At which biaxial strain in the (0001) plane does the mean nearest-neighbour distance of La2MgSiO6 (R-3) reach 1.9430 Å, within 0.0009 Å? This is answered here by calculations with r2SCAN in VASP. The runs were limited to -3.6, -2.4, -1.2 and 0 %, and any answer has to be chosen from among these settings.

The search starts at 0 %, and the value there is 1.9607 Å.

Because stretching a crystal usually moves its atoms apart, a result that is too high tells us which side to search on. The next run uses −1.2 % and gives 1.9526 Å.

Drawing a straight line through the last two points gives about −2.6 % for the target. The nearest setting we can use is −2.4 %. It gives 1.9461 Å.

The value came closer to the target but did not reach it, so the next run is at −3.6 %, further along. The result is 1.9424 Å.

The value is within the tolerance, which completes the search after four runs.

If one interpolates between the calculated points, 1.9430 Å itself would be reached near −3.41 %.